# Biaxial strain in the (001) plane required for a given minimum direct gap in SiGe2SnO8 (Pmmm)

The search determines the biaxial strain in the (001) plane at which the minimum direct gap of SiGe2SnO8 (Pmmm) reaches 1.384 eV to within 0.040 eV, using PBEsol calculations in GPAW. Structures had previously been relaxed with PBE. The computed data cover only the settings -1.5, -0.75, 0, +0.75 and +1.5 %.

Initially, at 0 %, the value is 1.302 eV. The value is too low, and one run does not show which way to go, so +1.5 % is tried next: 0.944 eV. Reversing direction, the next run at −1.5 % yields 1.668 eV. The runs at −1.5 % and 0 % enclose the target, and −0.75 %, lying between them, gives 1.484 eV. Between the neighbouring settings −0.75 % and 0 %, the result passes 1.384 eV, but neither setting comes within the tolerance. 0 % comes closest, with 1.302 eV. A linear estimate puts the target at about −0.34 %.